**Biaxial strain in the (001) plane as a handle on the mean nearest-neighbour distance of ScGaN2 (P4/mmm)**

At which biaxial strain in the (001) plane does the mean nearest-neighbour distance of ScGaN2 (P4/mmm) come to 2.18 Å, within 0.01 Å? Calculations with PET-OMat-S in UPET answer this. Keep in mind that calculations are possible at 0, +1.5, +3 and +4.5 % only.

Starting at +4.5 %, the result is 2.16 Å.

Since the starting setting was an extreme one and its result came out too low, the search can only move in one direction. Trying +1.5 % gives 2.20 Å.

The last two runs, joined by a straight line, point to about +3.0 %. At +3 %, the nearest setting available, the result is 2.18 Å.

This result lies within the tolerance, and the search ends here.

Below, each run appears in the order it was made.

```
strain (%)  mean nearest-neighbour distance (Å)
4.5                                        2.16
1.5                                        2.20
3                                          2.18
```